Determination of the biaxial strain in the (0001) plane that yields a prescribed mean nearest-neighbour distance in HfVCN (R3m)

A sequence of runs with PBEsol in VASP is carried out to identify the biaxial strain in the (0001) plane at which the mean nearest-neighbour distance of HfVCN (R3m) equals 2.1203 Å within 0.0008 Å. The settings considered here are restricted to -1.5, -1, -0.5 and 0 %.

The first run, at 0 %, yields 2.1362 Å. It is known that stretching a crystal usually moves its atoms apart. With the current value too high, the calculation was therefore repeated at -1 %, which yielded 2.1253 Å. A linear estimate from the last two runs places the target near -1.46 %. The closest setting available is -1.5 %, and it yields 2.1199 Å. The result is therefore sufficiently close to the target of 2.1203 Å, and no further runs were needed.